## Finding a crystal of chosen band gap among crystals that contain indium

One candidate at a time, the band gap of 8 crystals that contain indium is calculated with revPBE+SOC in GPAW until one comes to 0.5 eV within 0.1 eV. The geometries used were relaxed with PBEsol in advance. Listed below is the mean atomic mass of each candidate, known beforehand.

```
candidate  structure  mean atomic mass (u)
InBSb2          P3m1                    92
In4SbAs2P       P3m1                    95
Li2InPTe      P4/mmm                    57
AlGaInP3        Pmm2                    51
GaInAgPt       F-43m                   122
AlGaInAs3       Pmm2                    73
K2AlInTe4      I-42m                    91
InBO3           R-3c                    35
```

Earlier results suggest that, within crystals that contain indium, the band gap is mostly smaller where the mean atomic mass is higher. This informs the next choice.

1. The search starts with GaInAgPt, which gives 0.0 eV.
2. The result falls short, so a lower mean atomic mass is tried: In4SbAs2P, at 95 u, gives 0.0 eV.
3. The last result is too low, so a crystal with a lower mean atomic mass comes next: AlGaInAs3, at 73 u. It gives 0.5 eV.

This crystal is the one sought, and the search ends.